Screening of crystals of three elements for a target volume per atom

Among 11 crystals of three elements, one with a volume per atom of 12.227 Å³, within 0.600 Å³, is sought. The volume per atom is calculated for one candidate at a time at the PBE level with the unnamed code. The mean atomic mass of each candidate, known beforehand, is listed below.

| candidate | structure | mean atomic mass (u) |
|---|---|---|
| TaPTe | P4/mmm | 113.17 |
| NaTaO | P4/mmm | 73.31 |
| HfSi3O2 | Cmcm | 49.12 |
| GaRe2Sb3 | P-6m2 | 134.57 |
| BaCaS2 | R-3m | 60.38 |
| LiRu3Os | P4mm | 100.08 |
| Y2Mo2C | I4/mmm | 76.34 |
| Al4CoNi3 | P4/mmm | 42.87 |
| NbMoTe4 | P-3m1 | 116.54 |
| Ga3As2P | P6_3mc | 65.00 |
| SnBiF3 | cubic perovskite | 76.94 |

Candidates are selected on the basis that, for crystals of three elements, earlier results mostly link a higher mean atomic mass with a larger volume per atom.

The first candidate, Y2Mo2C, yields a volume per atom of 24.281 Å³. Since this result is too high, a crystal with a lower mean atomic mass is selected next: Al4CoNi3, with 42.87 u, which gives 12.019 Å³. With this value, the target of 12.227 Å³ is reached, and this crystal was taken as the answer after two runs.